Which biaxial strain in the (001) plane gives ZrO2 (Pca2_1) a minimum direct gap of 3.930 eV, within 0.010 eV? Runs with WC in GPAW settle it. Relaxation of the structures had been done earlier, with PBEsol. Calculations are limited to the settings -3, -2, -1 and 0 %.

Starting point: 0 %, giving 3.961 eV.

Since the first run, at an extreme setting, came out too high, the search can only move in one direction. -2 % is next and yields 3.834 eV.

With the target bracketed by -2 % and 0 %, the next setting is -1 %, which gives 3.906 eV.

No setting reaches the target 3.930 eV within the tolerance. The target lies between the results for the neighbouring settings -1 % and 0 %, and the closer one is -1 % with 3.906 eV. Linear interpolation puts the target at about -0.6 %.